**Finding the biaxial strain in the (001) plane that gives Ga5SbAs2P2 (Cm) the wanted mean nearest-neighbour distance**

Using PBEsol in VASP, we look for the biaxial strain in the (001) plane at which the mean nearest-neighbour distance of Ga5SbAs2P2 (Cm) equals 2.421 Å to within 0.001 Å. Keep in mind that calculations are available only at -1, 0, +1 and +2 %, so the answer has to be one of these settings.

A first run at 0 % gives 2.402 Å.

So far the result is too low. Recall that stretching a crystal usually moves its atoms apart. Following that, we try +1 % next and obtain 2.412 Å.

A straight line through the last two runs reaches the target at about +1.9 %. The nearest available setting is +2 %, which gives 2.421 Å.

The result lies within the tolerance, and we are done.